# Matching a target elastic constant C44 within crystals with the rock-salt structure that contain nitrogen

Find one of 8 crystals with the rock-salt structure that contain nitrogen whose elastic constant C44 is 127.1 GPa, within 5.0 GPa. You compute the candidates one after another using PBE in VASP.

The table below lists the mean nearest-neighbour distance of each candidate, taken from earlier calculations.

\begin{tabular}{lr}
\hline
candidate & mean nearest-neighbour distance (Å) \\
\hline
AlN & 2.035 \\
YN & 2.452 \\
PrN & 2.535 \\
GaN & 2.137 \\
LuN & 2.376 \\
ScN & 2.259 \\
LaN & 2.653 \\
TbN & 2.454 \\
\hline
\end{tabular}

Earlier results for crystals with the rock-salt structure that contain nitrogen show that a larger mean nearest-neighbour distance mostly goes with a lower elastic constant C44. We use this to choose the next candidate.

You start with LuN, which gives 146.8 GPa. That is too high, so the next candidate has a larger mean nearest-neighbour distance: TbN, with 2.454 Å. It gives 110.9 GPa. A straight line through the last two results puts the target at a mean nearest-neighbour distance of about 2.419 Å. Of the candidates left, YN comes nearest with 2.452 Å, and it gives 124.0 GPa. That matches the target of 127.1 GPa, and the search ends after three runs.